Which of these 12 crystals with the rock-salt structure comes to a lattice parameter a of 5.0611 Å within 0.0500 Å? Candidates are taken one at a time, with PET-OMAD-S calculations in UPET 0.3.1. The mean atomic mass is available for all the candidates, as follows.

```
candidate,mean atomic mass (u)
NaCl,29
YBi,149
LaN,76
TaP,106
PdTe,117
HgTe,164
LiCl,21
HgSe,140
BaS,85
RuSi,65
MgSe,52
HgS,116
```

Previous results suggest that, for crystals with the rock-salt structure, the lattice parameter a is mostly larger where the mean atomic mass is higher. Candidates are picked with this in mind.

1. The first candidate is HgS, and its lattice parameter a comes out as 5.4472 Å.
2. Above target, hence a candidate with a lower mean atomic mass: LaN, with 76 u, giving 5.2863 Å.
3. Too high. Moving to a lower mean atomic mass, we try MgSe (52 u), which gives 5.4465 Å.
4. With MgSe the value moved away from the target rather than towards it, which shows that mean atomic mass is not the whole story. The search continues. As the result is above the target, the next candidate should have a lower mean atomic mass. LiCl, at 21 u, comes out at 5.0641 Å.

That matches the target of 5.0611 Å. Search closed after four runs.